The target is a volume per atom of 28.46 Å³ for Zn7HgTe7Se (Pm), within 0.03 Å³. The setting to vary is strain along [001] under uniaxial stress. Each run uses r2SCAN in VASP. The settings at which a calculation may be performed are restricted to -2, -1, 0, +1 and +2 %.

At 0 %, the first run yields 28.63 Å³.

So far the result was too high. It is known that stretching a crystal usually gives it more volume. That pointed to -1 % as the next setting. The run gave 28.48 Å³. The value is close enough to the target. No further runs are needed.